**Strain along [001] under uniaxial stress as a control on the band gap of Na2Zn2SeC (P4mm)**

We ask at which strain along [001] under uniaxial stress the band gap of Na2Zn2SeC (P4mm) reaches 0.699 eV, within 0.008 eV, and answer this with calculations using RPBE+D3 in VASP 6.6.1. A prior relaxation with PBEsol supplies the crystal structures for these calculations. Only the settings -2.4, -1.2, 0, +1.2 and +2.4 % enter the calculations, so the answer must come from among them.

At 0 %, the first calculation yields 0.657 eV. The first value is too low, but the way up is not yet clear. A run at +1.2 % gives 0.618 eV. The two most recent runs define a straight line that meets the target at about −1.3 %. The run at −1.2 %, the nearest available setting, gives 0.701 eV. This is within the tolerance of the target value, so the search ends.